### Dependence of the minimum direct gap of AlGaIn2O6 (P-6m2) on strain along [11-20] under uniaxial stress

The strain along [11-20] under uniaxial stress at which the minimum direct gap of AlGaIn2O6 (P-6m2) reaches 2.387 eV, within 0.007 eV, is sought by calculations with LDA in the unnamed plane-wave code. No settings other than -3, -1.5, 0, +1.5 and +3 % can be used for runs.

The first run, at +1.5 %, gives 2.318 eV. The value falls short of the target. Since the direction is not known from a single run, a second run is made at +3 %, giving 2.279 eV. The last two runs, joined by a straight line, point to about -1.2 %. The nearest setting that can be used is -1.5 %, where 2.386 eV is found. With this, 2.387 eV is reached within the tolerance, and no further setting is tried.

A complete list of the runs, in the order in which they were carried out, is given below.

| strain (%) | minimum direct gap (eV) |
|---|---|
| 1.5 | 2.318 |
| 3 | 2.279 |
| -1.5 | 2.386 |